This section determines the share of Se replaced by Te for which HfSn2Se5S (single layer) attains a density of states near the Fermi level of 0.311 states/eV per atom, to within 0.007 states/eV per atom, using PBEsol calculations in VASP. It should be kept in mind that the runs are restricted to the settings 40, 60, 80 and 100 %.

The search begins at 80 %, where the result is 0.291 states/eV per atom. Because the result is too low and a single run cannot reveal the direction to take, a further calculation follows at 60 %. It gives 0.252 states/eV per atom. The direction of the last step was wrong, and so the next setting is taken on the other side. At 100 %, the calculation gives 0.325 states/eV per atom. The target of 0.311 states/eV per atom lies between the results for 80 % and 100 %, which are neighbouring settings, yet neither result falls within the tolerance. The closest is 100 %, with 0.325 states/eV per atom. A straight line between the two results reaches the target at about 92 %.